The question here is which pressure brings the density of HfC (zinc blende) to 10.62 g/cm³, within 0.03 g/cm³. We answer it with PBEsol calculations in Quantum ESPRESSO 7.5. Runs are possible at 0, 4, 8 and 12 GPa, and at no other settings.

The search opens at 0 GPa, with a result of 10.15 g/cm³. Physics gives a clear hint here, since pressure raises the density. As the value so far is too low, the next step is 4 GPa, which yields 10.39 g/cm³.

Drawing a straight line through the last two results puts the target near 7.8 GPa. We take 8 GPa, the closest setting on offer, and get 10.62 g/cm³. This is close enough to the target of 10.62 g/cm³, and the search stops.